Which of the 14 crystals of space group R3m has a Debye temperature of 468 K, to within 20 K? Calculations with PET-OMat-S in UPET 0.3.1 answer this, taking one candidate at a time. For each candidate, the volume per atom is available from earlier calculations. The values are these:

```
candidate	volume per atom (Å³)
ZrCrCN	10.779
MgPbTeSe	28.140
Ni4PdPt2	13.110
Zn7Te5Se2	27.856
ZnPtP2	19.732
InAuTeSe	32.096
Zn3Hg2Se3S2	24.906
Sc2AlGaN4	10.323
GaAlAs2	23.677
Ti2Al3PtRu4	14.113
AlIn6As2P5	26.454
AlCu3Ag	13.815
HfVWC2	12.115
Al3Ga4As7	23.690
```

In earlier results for crystals of space group R3m, the Debye temperature mostly falls as the volume per atom rises: a larger volume per atom goes with a lower Debye temperature. The candidates are chosen accordingly.

The first candidate is GaAlAs2, with a Debye temperature of 348 K. Since the value lies below the target, ZnPtP2 is chosen for its smaller volume per atom of 19.732 Å³. It yields 149 K. The result for ZnPtP2 runs counter to the expected trend and moves away from the target, which shows that more than the volume per atom is involved. Further candidates are calculated. Since the value lies below the target, ZrCrCN is chosen for its smaller volume per atom of 10.779 Å³. It yields 679 K. A linear estimate gives about 14.343 Å³ for the volume per atom required. Among the candidates not yet calculated, Ti2Al3PtRu4 is closest at 14.113 Å³. Its result is 471 K. This is the crystal sought. The search is complete after four runs.